Calculations with r2SCAN in VASP are used to determine the pressure at which Ni3AgSn2Sb (Cm) has a lattice parameter b of 4.021 Å, to within 0.007 Å. Calculations are available only at the following settings: 0, 4, 8, 12 and 16 GPa.

A first calculation at 16 GPa gives a value of 3.995 Å. The current value is too low, and the physics offers a clear guide here: pressure usually shortens the lattice parameters. Following this, the search turns to 12 GPa, where the value is 4.024 Å. With the result now inside the tolerance, the search ends. It required two runs in all.